Searching crystals that contain germanium for a given bulk modulus

I look among 11 crystals that contain germanium for one with a bulk modulus of 165.1 GPa, within 7.0 GPa. Each candidate is calculated separately with SevenNet-l3i5+D3(BJ) in SevenNet.

Before starting, I list the formation energy of the candidates, which earlier calculations have already provided.

| candidate | structure | formation energy (eV/atom) |
|---|---|---|
| SiGeSn2O8 | P2/m | -1.895 |
| SiGe2P3 | Cm | -0.052 |
| MgCdGe2O6 | R3 | -1.853 |
| Mg2GeO4 | P-3m1 | -2.368 |
| GeCO4 | F-43m | -0.991 |
| Co4SiGe3 | R3 | -0.426 |
| Ge2SnO6 | C2 | -1.567 |
| HfZn2GeO6 | R3 | -2.133 |
| CeCuGeH | P-3m1 | -0.594 |
| Ge3SnSe4S4 | P1 | -0.317 |
| GeC3O8 | C2 | -1.045 |

For crystals that contain germanium, a higher formation energy has mostly gone with a lower bulk modulus in earlier results, and this guides my choice. I start with CeCuGeH. The calculation gives 107.7 GPa. I need a higher value, so I go to a crystal with a lower formation energy. For GeC3O8, with -1.045 eV/atom, I get 85.5 GPa. Against the rule of thumb, GeC3O8 takes me further from the target. The formation energy alone does not decide the result, and I go on. I need a higher value, so I go to a crystal with a lower formation energy. For SiGeSn2O8, with -1.895 eV/atom, I get 215.7 GPa. I draw a straight line through the last two points and read off a formation energy of about -1.565 eV/atom. Among those left, Ge2SnO6 (-1.567 eV/atom) is nearest, and I get 32.4 GPa. The last two results, joined by a straight line, point to a formation energy of about -1.804 eV/atom. I pick MgCdGe2O6, the nearest remaining candidate with -1.853 eV/atom, which gives 161.9 GPa. That fits 165.1 GPa within the tolerance, and the search ends after five runs.